The question here is what biaxial strain in the (0001) plane brings the mean nearest-neighbour distance of LaGa2 (P6/mmm) to 2.758 Å, within 0.001 Å. Runs with r2SCAN in VASP are used to find it. Within this data set, results can only be looked up at -0.5, 0, +0.5 and +1 %.

At 0 %, the first calculation gives 2.767 Å. So far the value is too high. It is known that stretching a crystal usually moves its atoms apart. This points to -0.5 % as the next setting, and the run there gives 2.758 Å. That lies close enough to the target of 2.758 Å, so no further runs are needed.